I wanted one of 12 crystals of 5 elements with a formation energy of -0.950 eV/atom, within 0.090 eV/atom. The candidates were calculated one by one with PBEsol in VASP 6.6.1. These are the volume per atom values from earlier calculations, one per candidate:

```
candidate,volume per atom (Å³)
Al4In4Bi4As3P (Imm2),29.39
Sr3Ga3Si2GeH3 (R3),18.26
SrZrVPbO6 (F-43m),12.64
Ga4In4SbAs6P (Pm),25.84
CsRb3CuIrC4 (P3m1),26.14
CuAgHgSiSe4 (I-4),23.57
Al5GaAsPN4 (P3),13.71
ZrHfCoNi3Si4 (P2),13.26
Mg2ZnCdSe2S2 (Cmm2),23.86
YAl3Ga3InN8 (Pm),12.22
Ga2Au4Sn4BiSb (P-42m),23.93
LaY3Si6N8O6 (Cm),11.96
```

Earlier results for crystals of 5 elements show that a larger volume per atom mostly goes with a higher formation energy, so that's a useful guide for picking the next candidate. First up: CuAgHgSiSe4, with a formation energy of -0.255 eV/atom. Since the result is above the target, I picked a crystal with a smaller volume per atom, Al5GaAsPN4 with 13.71 Å³, and got -0.777 eV/atom. That's above the target. Next is YAl3Ga3InN8, whose volume per atom is smaller at 12.22 Å³, and it gives -0.905 eV/atom. This crystal fits -0.950 eV/atom, which means the search is over after three runs.